We search 11 crystals of space group P1 for a band gap of 1.677 eV within 0.070 eV, computing one candidate at a time with PBEsol in Quantum ESPRESSO. You start from the known mean atomic masses of the candidates, listed below.

```
candidate	mean atomic mass (u)
In4SbAsP2	89.74
AlIn4SbAs3P	86.38
Ga2In4Sb3AsP2	91.74
Li4C2S5O	19.01
Mg2Zn4CdSnO8	41.83
ZnCu2GeS4	49.17
Al3GaIn4As4P4	64.60
Ga2Ag2SeS3	66.29
TaNbTe5Se3	114.88
Al2GaInSe6	71.23
SnO2	50.24
```

For crystals of space group P1, previous calculations show that mean atomic mass and band gap mostly move in opposite directions. A higher mean atomic mass thus points to a smaller band gap, and we choose accordingly.

TaNbTe5Se3 comes first, with a band gap of 0.000 eV.

The result lies below the target. You move to a lower mean atomic mass and pick Al3GaIn4As4P4 (64.60 u), which yields 0.903 eV.

A straight line through the two latest results reaches the target at a mean atomic mass of about 21.50 u. The best match left is Li4C2S5O (19.01 u), and it yields 1.672 eV.

That matches the target of 1.677 eV, and the search ends after three runs.